Among 13 crystals of space group Pmm2, one with a density of 7.761 g/cm³, within 0.600 g/cm³, is sought. The density is calculated for one candidate at a time at the r2SCAN level with the unnamed plane-wave code. For every candidate, the mean atomic mass is already available and is listed below.

| candidate | mean atomic mass (u) |
|---|---|
| Ba10Al10InPb | 89 |
| ScTaPb2O6 | 74 |
| AlCuRu2 | 73 |
| Ni3Ag3Sn2 | 92 |
| MgZn2S3 | 42 |
| RhIr5 | 177 |
| CuIrW2 | 156 |
| RbLaSeO | 80 |
| GaIn5AsP5 | 73 |
| NiIrSi2 | 77 |
| Zr2Hf4Ni3Pt3Ge6 | 116 |
| VWSiC | 69 |
| HfSnPb2O6 | 81 |

Among crystals of space group Pmm2, a higher density has mostly been found together with a higher mean atomic mass in earlier work. The selection is guided accordingly.

For HfSnPb2O6, chosen as the starting candidate, the density is found to be 9.573 g/cm³. The value exceeds the target, so a candidate with a lower mean atomic mass is chosen. For VWSiC (69 u), 9.155 g/cm³ is obtained. The result lies above the target, and the next candidate is therefore MgZn2S3, whose mean atomic mass is lower at 42 u. A value of 3.379 g/cm³ is obtained. The search was concluded without a match. Based on the results obtained and the selection rule applied, the sought crystal is expected to have a mean atomic mass between 42 u and 69 u, but no untried candidate falls within this interval. The closest result, 9.155 g/cm³, was obtained for VWSiC.